I looked for the pressure that brings the density of Nb2AlC (P6_3/mmc) to 6.53 g/cm³, within 0.02 g/cm³, using PET-MAD-S 1.6 in UPET and trying one setting after another. I should add that I can only run the calculations at 0, 3, 6 and 12 GPa and at nothing in between.

I started at 0 GPa and got 6.42 g/cm³. The value so far was too low, and since pressure raises the density, the next setting had to lie on the side that corrects this. I chose 6 GPa, which gave 6.62 g/cm³. The last two runs, joined by a straight line, point to about 3.3 GPa. I ran the nearest setting available, 3 GPa, which came out at 6.52 g/cm³. Since this lies within the tolerance, the search was complete after three runs.